A search was undertaken among 8 crystals of two elements for a bulk modulus of 70 GPa, within 5 GPa. Candidates are treated individually, with r2SCAN in the unnamed code. The candidates and their volumes per atom, as known from earlier calculations, are summarised below.

```
candidate            volume per atom (Å³)
Mn3Si (Fm-3m)                       12.15
Li2O (antifluorite)                  7.97
GaAs (P4/mmm)                       18.63
CoSi2 (fluorite)                    12.51
VN (rock salt)                       8.63
ZrSi2 (Cmcm)                        16.75
Nb2O5 (C2/m)                        14.02
K2S (antifluorite)                  33.96
```

The choice among the candidates draws on earlier results for crystals of two elements, in which those with a larger volume per atom mostly have a lower bulk modulus.

1. The first candidate is ZrSi2, whose bulk modulus comes out as 127 GPa.
2. The result lies above the target. Accordingly, GaAs was selected, whose volume per atom of 18.63 Å³ is larger. Its calculation yielded 72 GPa.

This crystal is therefore the one sought, and the search is concluded after two runs.